Calculations with PBE+D3(BJ) in GPAW serve to find the biaxial strain in the (0001) plane at which the strain normal to the plane of ZnBeTeSe (P3m1) equals −0.65 % within 0.07 %. Runs could be performed at -1.5, -0.75, +0.75 and +1.5 % and at no other settings.

At +0.75 %, the first run yields −0.32 %.

The result is too high, and because a crystal that is stretched in a plane usually gets thinner across it, the search moves to +1.5 %, where the value is −0.63 %.

This is close enough to the target, and two runs suffice.